**The bulk modulus of crystals that contain cadmium and a search for a target value**

Using Stillinger-Weber in LAMMPS 22 Jul 2025, I calculate the bulk modulus of one candidate at a time until one of 11 crystals that contain cadmium reaches 44.9 GPa, within 1.0 GPa. Earlier calculations give the mean nearest-neighbour distance of each candidate, listed in the table below.

| candidate | mean nearest-neighbour distance (Å) |
|---|---|
| ZnCd2HgTe4 (Pm) | 2.72 |
| ZnCd3Te2Se2 (Cmm2) | 2.60 |
| Cd3HgTe4 (P-43m) | 2.80 |
| ZnCd4Te5 (R3m) | 2.75 |
| Cd4HgTe4S (Imm2) | 2.69 |
| Cd5HgSe4S2 (P3m1) | 2.58 |
| Cd5Te2Se2S (R3m) | 2.64 |
| Zn4Cd2Te3S3 (Cm) | 2.47 |
| Cd5Se4S (Imm2) | 2.58 |
| Cd7HgSe8 (Cm) | 2.62 |
| CdZnS2 (P-4m2) | 2.40 |

Among crystals that contain cadmium, a larger mean nearest-neighbour distance mostly goes with a lower bulk modulus, as earlier results show. This tells me which candidate to try. I start with Cd5HgSe4S2, whose bulk modulus comes out as 55.7 GPa. Since the value is too high, I choose a crystal with a larger mean nearest-neighbour distance, namely Cd4HgTe4S at 2.69 Å. Its result is 46.6 GPa. Fitting a straight line through the two latest results, I estimate a mean nearest-neighbour distance of about 2.71 Å. No remaining crystal is closer than ZnCd2HgTe4, with 2.72 Å, which gives 45.2 GPa. This candidate is the one I wanted, found after three runs.